Finding a crystal with a given band gap among crystals that contain silicon

Question: which of 14 crystals that contain silicon has a band gap of 4.13 eV, within 0.20 eV? The band gap is calculated for one candidate at a time with WC in ABINIT 10.8.3. Before these calculations, each structure was relaxed with PBEsol.

The table gives the known mean atomic mass of each candidate.

```
candidate,mean atomic mass (u)
Hf3TaSi3Ge (Pm),109.16
TiSi2O6 (C222),22.23
Si2GeSnO8 (Imm2),31.29
CaSi2 (R-3m),32.08
SiO2 (P6_222),20.03
SiGe (P3m1),50.36
Si5SnN8 (R-3m),26.51
Pt2MoSi3 (Pmc2_1),95.06
PtIrSi2 (Pmn2_1),110.87
HfSi2O6 (C222),36.74
WSiC2 (Pmn2_1),58.99
HfSi5N8 (R-3m),30.78
ZrSi2O6 (C222),27.04
MgSiAs2 (I-42d),50.56
```

Among crystals that contain silicon, those with a higher mean atomic mass have mostly had a smaller band gap in earlier results. The choice follows this trend.

1. First run on SiGe: 0.50 eV.
2. Being below the target, this result points to a crystal with a lower mean atomic mass. TiSi2O6, whose mean atomic mass is 22.23 u, gives 4.22 eV.

That matches the target within tolerance. The search ends with this crystal.